For BN (zinc blende), I searched for the strain along [001] under uniaxial stress that gives a minimum direct gap of 9.17 eV, within 0.02 eV. The runs used r2SCAN in VASP 6.6.1. The runs are limited to 0, +1.2, +2.4 and +3.6 %.

The first run, at +2.4 %, gives 9.30 eV.

That is too high. One run doesn't show which way to go, so I made a second one at 0 %. It gives 9.53 eV.

From the last two runs, a linear estimate gives about +3.8 %. The closest available choice is +3.6 %. The result there is 9.18 eV.

This one is within the tolerance. The search is finished.